Target: an elastic constant C12 of 177.6 GPa ± 7.0 GPa, sought among 13 crystals with the Heusler structure. Each candidate is a separate LDA calculation in SIESTA 5.4.2.

The table below lists the mean nearest-neighbour distance of each candidate, taken from earlier calculations.

```
candidate	mean nearest-neighbour distance (Å)
CsNa2Sb	3.400
CsNa2As	3.264
AlRu2W	2.616
Ga2RhRu	2.575
CsNa2P	3.205
Li2AgGe	2.625
ZrZnAg2	2.778
LiGa2Ru	2.575
CsNa2Bi	3.454
MnNi2Sn	2.549
LiGa2Pt	2.620
Al2AuPd	2.665
MgNi2Sn	2.613
```

Among crystals with the Heusler structure, a larger mean nearest-neighbour distance has mostly gone with a lower elastic constant C12 in earlier results. The search used this as a guide.

A first calculation for ZrZnAg2 returns 140.1 GPa. As the result falls short of the target, the next candidate has a smaller mean nearest-neighbour distance. LiGa2Pt (2.620 Å) yields 118.5 GPa. Contrary to the rule of thumb, LiGa2Pt ended up further from the target. Evidently mean nearest-neighbour distance is not all that counts. The search goes on. As the result falls short of the target, the next candidate has a smaller mean nearest-neighbour distance. MnNi2Sn (2.549 Å) yields 174.2 GPa. This crystal meets the target within the tolerance, and the search finished after three runs.